Selection from crystals of space group I4/mcm by mean nearest-neighbour distance

Among 11 crystals of space group I4/mcm, one with a mean nearest-neighbour distance of 2.111 Å, within 0.040 Å, was sought. Each candidate was calculated in turn with PBE in GPAW. The mean atomic mass of each candidate was already known and is listed below.

| candidate | mean atomic mass (u) |
|---|---|
| SrCu2P2O6 | 33.88 |
| ZnIn2 | 98.34 |
| Co2B | 42.89 |
| Nb5Ge3 | 85.30 |
| Nb5Sn3 | 102.58 |
| CaB2C2 | 17.14 |
| Hf2Ge | 143.20 |
| Nb5Si3 | 68.60 |
| W5Ge3 | 142.14 |
| ZnAl2 | 39.78 |
| PbTiO3 | 60.61 |

Previous results for crystals of space group I4/mcm indicated that the mean nearest-neighbour distance mostly rose with the mean atomic mass, those with a higher mean atomic mass having a larger mean nearest-neighbour distance. The search followed this.

1. The first candidate was W5Ge3, with a mean nearest-neighbour distance of 2.581 Å.
2. The result was too high. Next came ZnIn2, with a lower mean atomic mass of 98.34 u, which gave 2.928 Å.
3. With ZnIn2, the result moved away from the target despite its mean atomic mass. The rule of thumb did not hold here, and the search went on. Being too high, the result pointed to a lower mean atomic mass. SrCu2P2O6 (33.88 u) was calculated next and gave 1.753 Å.
4. A linear estimate from the last two results pointed to a mean atomic mass of about 53.52 u. The nearest remaining candidate was PbTiO3 (60.61 u), which gave 2.130 Å.

This crystal met the target within the tolerance, so the search ended here.